Hf2S3O (P2_1): setting the density by varying the biaxial strain in the (100) plane

For Hf2S3O (P2_1), the biaxial strain in the (100) plane is sought at which the density comes to 7.03 g/cm³ (within 0.01 g/cm³). Calculations with PET-MAD-S 1.6 in UPET were used for this. Runs can only be performed at the following settings: -2.4, -1.6, -0.8 and 0 %.

At 0 %, a value of 6.92 g/cm³ is obtained. The value so far is too low. Since stretching a crystal usually lowers its density, the next run uses -1.6 %, which gives 7.03 g/cm³. With this, the tolerance is satisfied and the search was stopped.